Selecting from crystals of space group I-4m2 by mean nearest-neighbour distance

The question here is which of 15 crystals of space group I-4m2 has a mean nearest-neighbour distance of 2.586 Å, within 0.030 Å. The mean nearest-neighbour distance was calculated with MACE-MPA-0 in MACE, for one candidate at a time. The table below lists the mean atomic mass of each candidate, which is already known.

```
candidate   mean atomic mass (u)
Ga2AgAsSe2                    80
LaGeSn                       110
ZnCd2SeS2                     72
LaFePtSn2                    125
NbAl2Ni                       51
SmGa3Au                      111
Al5Sb3As2                     65
In2CuAsSe2                    88
ScInGeSe4                     78
Ti4CN                         36
Ga3In2As5                     81
AlGa2Sb3                      89
Li2LaNdO4                     45
TaAl2Ir                      107
CsKBrNO8                      33
```

Among crystals of space group I-4m2, a higher mean atomic mass mostly goes with a larger mean nearest-neighbour distance, according to earlier results. This guides which candidate to try next.

The first candidate is TaAl2Ir, whose mean nearest-neighbour distance comes out as 2.764 Å.

This is too high, so the next candidate should have a lower mean atomic mass. We chose AlGa2Sb3, with a mean atomic mass of 89 u, which gives 2.683 Å.

Fitting a straight line to the last two results gives a mean atomic mass of about 67 u for the target. The next candidate is Al5Sb3As2 (65 u), the nearest one remaining, which gives 2.574 Å.

With this result, the crystal is identified after three runs.